A target band gap sought across crystals that contain indium

The question considered is which of 12 crystals that contain indium reaches a band gap of 0.64 eV, with a tolerance of 0.03 eV. The band gap is computed candidate by candidate, with PBE in Quantum ESPRESSO 7.5.

The mean atomic mass, known for all candidates, is given in the table below.

<table>
<tr><th>candidate</th><th>structure</th><th>mean atomic mass (u)</th></tr>
<tr><td>In2CuAgSe2S2</td><td>P-4</td><td>77.89</td></tr>
<tr><td>In6Sb5As</td><td>P-4m2</td><td>114.39</td></tr>
<tr><td>AlInCu2Se4</td><td>P-3m1</td><td>73.10</td></tr>
<tr><td>Sc4Al2InN7</td><td>R3m</td><td>31.90</td></tr>
<tr><td>Ga3InAs4</td><td>Amm2</td><td>77.96</td></tr>
<tr><td>Ga3In2AsP4</td><td>Imm2</td><td>63.76</td></tr>
<tr><td>In3AsPN</td><td>P3m1</td><td>77.39</td></tr>
<tr><td>Al2InP3</td><td>Imm2</td><td>43.62</td></tr>
<tr><td>InAlN2</td><td>P-6m2</td><td>42.45</td></tr>
<tr><td>Sc4AlInN6</td><td>Cmmm</td><td>33.81</td></tr>
<tr><td>AlGa3InAs5</td><td>Imm2</td><td>72.56</td></tr>
<tr><td>AlIn2SbAs2</td><td>Cm</td><td>88.04</td></tr>
</table>

Among crystals that contain indium, a higher mean atomic mass has mostly gone with a smaller band gap in earlier results, and the search uses this as a guide.

The first calculation, for AlGa3InAs5, yields 0.19 eV.

This result is too low. A crystal with a lower mean atomic mass is therefore next. This is Al2InP3, with a mean atomic mass of 43.62 u. It gives 1.58 eV.

The straight line through the two most recent results reaches the target at a mean atomic mass of about 63.19 u. Ga3In2AsP4, whose mean atomic mass of 63.76 u is nearest, yields 0.64 eV.

The search therefore ends with this crystal, having required three runs in total.